At which biaxial strain in the (001) plane does the mean nearest-neighbour distance of CaZnO2 (P-4m2) reach 2.0744 Å, within 0.0010 Å? We answer this with PBEsol calculations in the unnamed code. Calculations can be done at -1.5, -0.75, 0, +0.75 and +1.5 % only.

We start at 0 %. The result is 2.0604 Å. The current result is too low. It is known that stretching a crystal usually moves its atoms apart. This points to +1.5 %, which gives 2.0743 Å. This value is within the tolerance of the target. The search took two runs in total.